## Finding a crystal with a target mean nearest-neighbour distance among crystals that contain cadmium

Among 15 crystals that contain cadmium, we want one with a mean nearest-neighbour distance of 2.49 Å, give or take 0.04 Å. The calculations use PBEsol in GPAW and treat one candidate per run. The table below lists the mean atomic mass of each candidate, which is already known.

| candidate | mean atomic mass (u) |
|---|---|
| Cs4CdNi3F12 (R-3m) | 52.4 |
| ZnCd4Se3S2 (Cm) | 81.6 |
| CdO (NiAs type) | 64.2 |
| Cd3HgS4 (Pm) | 83.3 |
| CdGeAsP (P1) | 72.7 |
| CdCu3S4 (Amm2) | 53.9 |
| CsCdSb (P4/nmm) | 122.4 |
| Sr2TlCdHg4 (R-3m) | 161.8 |
| CdSnO3 (R3c) | 55.8 |
| Cd3PbSe4 (Amm2) | 107.5 |
| Cd2Hg4Te3S3 (P3m1) | 125.5 |
| ZnCdTeSe (Pmm2) | 96.1 |
| Mg2Cd2Te3Se (Cm) | 91.9 |
| CdHg2Se3 (Cm) | 125.1 |
| Cd4Te3Se (P4/mmm) | 113.9 |

The search is guided by a trend seen in earlier results for crystals that contain cadmium. Those with a higher mean atomic mass mostly also have a larger mean nearest-neighbour distance.

The first candidate is CdGeAsP, and its mean nearest-neighbour distance comes out as 2.41 Å.

Since the value is too low, we pick ZnCd4Se3S2, whose mean atomic mass is higher at 81.6 u. The calculation gives 2.49 Å.

ZnCd4Se3S2 meets the target with 2.49 Å, after two runs.